### Volume per atom of CdS (zinc blende) as a function of share of Cd replaced by Zn

The task is to find the share of Cd replaced by Zn at which CdS (zinc blende) has a volume per atom of 24.69 Å³, within 0.30 Å³. The runs use PBEsol in VASP. Only the following settings are available: 0, 25, 50, 75 and 100 %.

At 50 %, the first run gives 21.87 Å³. This is too low. One run does not show the direction. A second run at 100 % gives 19.23 Å³. Reverse the direction. The run at 25 % gives 23.29 Å³. The last step went the right way but not far enough. The next run is at 0 %, further on. It gives 24.80 Å³. That meets the tolerance, and the search stops after four runs.